The aim of this search is to find the biaxial strain in the (001) plane at which the in-plane stress of YScGa4N6 (Cm) reaches −3.411 GPa, within 0.600 GPa. The question is answered with MACE-MPA-0 calculations in MACE 0.3.16. Runs can be carried out only at -2.4, -1.2, +1.2 and +2.4 %, so the answer has to be found among these settings.

The first calculation, at −2.4 %, gives −6.937 GPa. So far the value is too low. Since more stretching needs more tensile stress, the next setting should lie on the side that corrects this, and −1.2 % was chosen. It gave −3.201 GPa.

This is within the tolerance, and the search ends here after two runs. Between the runs, an interpolation places the exact value of −3.411 GPa at about −1.27 %.